**Finding the pressure that gives AgW3 (P2/m) a set volume per atom**

We want the pressure at which the volume per atom of AgW3 (P2/m) reaches 16.12 Å³, within 0.02 Å³. PBE calculations in VASP answer this. We can run the calculation only at 0, 2.5, 5 and 7.5 GPa.

We start at 0 GPa. The result is 16.45 Å³. Here pressure lowers the volume per atom. Our result is too high, so 5 GPa is the sensible next step. It yields 16.12 Å³. We are within the tolerance now, and the search stops after two runs.